Cu3AsS4 (I-42m): adjusting share of Cu replaced by Ag to reach a chosen volume per atom

This search fixes the share of Cu replaced by Ag for which Cu3AsS4 (I-42m) reaches a volume per atom of 19.643 Å³, give or take 0.200 Å³. Calculations: PET-MAD-S 1.6, UPET. The only settings we can calculate are 0, 33.3, 66.7, 83.3 and 100 %.

Starting point 100 %. Result: 22.827 Å³. Since the first run already uses an extreme setting and its value is too high, the search can only move one way. 66.7 % is next and gives 21.050 Å³. From the last two runs a straight line gives roughly 40 %. We take 33.3 % as the nearest setting. Result: 19.585 Å³. This is within the tolerance, so the search stops here.

The following table collects the runs above in chronological order.

```
share replaced (%),volume per atom (Å³)
100,22.827
66.7,21.050
33.3,19.585
```